Searching over the share of Pd replaced by Pt for a wanted mean nearest-neighbour distance in Pd (fcc)

At which share of Pd replaced by Pt does the mean nearest-neighbour distance of Pd (fcc) reach 2.789 Å, within 0.001 Å? Calculations with r2SCAN in VASP should answer this. The choice is limited to 0, 25, 50, 75 and 100 %. Settings in between can't be run.

The search begins at 0 %, with a result of 2.768 Å.

Too low on the first run, at the edge of the range. Only one direction is left to search. With 25 %, the result is 2.770 Å.

That step went the right way but not far enough, so the next run is further on, at 50 %. It gives 2.771 Å.

The direction is right but the step was too short. Going further, to 100 %, gives 2.789 Å.

Good enough. The search is finished.